Problem: which of 12 crystals of space group Pn-3m has an elastic constant C12 of 50.62 GPa, within 2.00 GPa? I calculate the elastic constant C12 with PET-OMAD-S in UPET 0.3.1, one candidate at a time. Here is the mean nearest-neighbour distance of each candidate as known from earlier calculations.

| candidate | mean nearest-neighbour distance (Å) |
|---|---|
| Ag2Se | 2.42 |
| Au2Se | 2.38 |
| Na2O | 2.16 |
| Na2Se | 2.70 |
| Ag2O | 2.04 |
| Cu2Se | 2.23 |
| In2O | 2.19 |
| Cd3Sb2 | 2.90 |
| Mg3Bi2 | 2.93 |
| Hg3As2 | 2.78 |
| Cu2S | 2.11 |
| Cu2O | 1.83 |

Among crystals of space group Pn-3m, a larger mean nearest-neighbour distance has mostly gone with a lower elastic constant C12 in earlier results, and this guides my choice.

I begin with Cd3Sb2 and get an elastic constant C12 of 41.91 GPa. Since that falls short, I pick Hg3As2, with the smaller mean nearest-neighbour distance of 2.78 Å. Its result is 51.40 GPa. The result is within the tolerance, so this is the crystal I wanted.